Goal: find the share of Si replaced by Sn at which the density of Si5Ge3 (Cm) is 5.354 g/cm³, give or take 0.100 g/cm³. The calculations are done with PBEsol in VASP. Runs can only be done at the following settings: 0, 40, 60, 80 and 100 %.

Our first run is at 0 %, with a result of 3.551 g/cm³. With the first run at one end of the range and its value too low, the remaining choices all lie on one side. Running 60 % gives 4.994 g/cm³. From a straight line through the last two points, the target should be at roughly 75 %. At 80 %, the nearest setting, we get 5.333 g/cm³. The target of 5.354 g/cm³ is met within the tolerance, and the search ends here.